Among 8 films with (11-20) faces that contain arsenic, the aim is one with an electron affinity of 3.821 eV, give or take 0.030 eV. The electron affinity is calculated with r2SCAN+D3(BJ) in VASP for one candidate after another. Before these calculations, the crystal structures had been relaxed with PBEsol. Earlier calculations already give the band gap of each candidate, as the table shows.

| candidate | crystal structure | film | band gap (eV) |
|---|---|---|---|
| AlInAsP(11-20) | P3m1 | 8.2 Å | 1.98 |
| In3As2N(11-20) | P3m1 | 8.1 Å | 0.75 |
| AlGaAsN(11-20) | R3m | 7.1 Å | 0.71 |
| Ga3In2As5(11-20) | R3m | 4.1 Å | 1.81 |
| Al3As2P(11-20) | P3m1 | 9.9 Å | 1.13 |
| AlAs(11-20) | wurtzite | 10.0 Å | 1.90 |
| Cd4AsPCl2(11-20) | – | 9 Å, As at the surface | 1.18 |
| Al5Sb4As(11-20) | R3m | 8.6 Å | 0.98 |

Guided by earlier results for films with (11-20) faces that contain arsenic, the search relies on the finding that those with a larger band gap mostly show a smaller electron affinity.

First up is AlInAsP(11-20), with a result of 3.734 eV. To bring the value up, a crystal with a smaller band gap is chosen: AlAs(11-20), at 1.90 eV. It gives 3.838 eV. This is the crystal the search was looking for, found after two runs.